The aim is to find the pressure that brings the lattice parameter a of Ta2Nb3N5 (R-3m) to 3.07 Å, within 0.01 Å. We answer this with PBE in VASP. The available settings are limited to 0, 5, 10 and 20 GPa.

We start at 0 GPa and obtain 3.13 Å. The current value is too high. Since pressure usually shortens the lattice parameters, the next run uses 10 GPa and gives 3.10 Å. The last two runs define a straight line that meets the target at about 20.0 GPa. We therefore calculate at 20 GPa, the nearest option, which gives 3.07 Å. This value is within the tolerance, which ends the search.